The question is what biaxial strain in the (110) plane brings the band gap of ZrO2 (P4_2/nmc) to 3.813 eV, give or take 0.010 eV. It is settled by revPBE calculations in FLEUR. The structures used here were relaxed in advance at the PBE level. No setting other than -3.6, -2.4, -1.2 and 0 % can be run.

The search begins at 0 %, which gives 4.050 eV. Since the first run sat at the edge of the available settings and its value was too high, the remaining settings all lie on one side. Of these, -2.4 % is tried next and gives 3.933 eV.

Right direction, too short a step. At -3.6 %, further on, the value is 3.814 eV. The result is within the tolerance. The search is complete after three runs.